Calculations with r2SCAN in VASP 6.6.1 are used to identify which of 10 crystals that contain rubidium has a volume per atom of 34.692 Å³, within 0.800 Å³. The candidates are treated one at a time.

Prior to the search, the mean atomic mass of each candidate is known. These values are given below.

| candidate | mean atomic mass (u) |
|---|---|
| RbKSnI6 (Pc) | 111.6 |
| RbCuCl3 (P6_3/mmc) | 51.1 |
| CsRbZrF6 (P3m1) | 47.1 |
| RbAsTe2 (P4/mbm) | 103.9 |
| RbAgCl2 (P-3m1) | 66.1 |
| Rb6Br4O (R-3c) | 77.1 |
| Rb2IBr (P4/mmm) | 94.4 |
| Rb2LiVS4 (Fddd) | 44.6 |
| RbMgSb (P4/nmm) | 77.2 |
| Rb2HfI6 (Fm-3m) | 123.4 |

In earlier results for crystals that contain rubidium, the mean atomic mass and the volume per atom mostly rise together: a higher mean atomic mass goes with a larger volume per atom. This is used to select candidates. For RbCuCl3, the first candidate, the calculated volume per atom is 24.536 Å³. As the value falls short of the target, the next candidate is chosen with a higher mean atomic mass. This is RbMgSb (77.2 u), which yields 34.183 Å³. This identifies the crystal sought, after two runs.